This search looked for a crystal among 13 crystals that contain sulfur whose Fermi velocity was 7.058 ×10⁵ m/s to within 0.100 ×10⁵ m/s. Each candidate was calculated separately with LDA in GPAW 26.7.0. The crystal structures had been relaxed with rev-vdW-DF2 before these calculations.

For each candidate, the mean atomic mass was known beforehand:

| candidate | structure | mean atomic mass (u) |
|---|---|---|
| PdPtTeS | R3m | 115.29 |
| NbS2 | R3m | 52.34 |
| CrS2 | CdI2 type | 38.71 |
| WSeS | P3m1 | 98.29 |
| NiPtTeS | R3m | 103.36 |
| HgBiS2 | P3m1 | 118.42 |
| TiSeS | P3m1 | 52.97 |
| CuBiS2 | P3m1 | 84.16 |
| Ni2SeS | P4mm | 57.10 |
| CoSO | P3m1 | 35.66 |
| FeS | P4/nmm | 43.95 |
| HgSnTeS | Amm2 | 119.74 |
| PtSeS | P3m1 | 102.04 |

Earlier results for crystals that contain sulfur showed that those with a higher mean atomic mass mostly had a higher Fermi velocity. This guided the choice of candidates.

The first candidate was Ni2SeS, with a Fermi velocity of 3.158 ×10⁵ m/s. Since the last result fell short of the target, HgSnTeS was tried next, as its mean atomic mass of 119.74 u was higher. It gave 7.039 ×10⁵ m/s. With a result within the tolerance around the target of 7.058 ×10⁵ m/s, this crystal was taken as the match after two runs.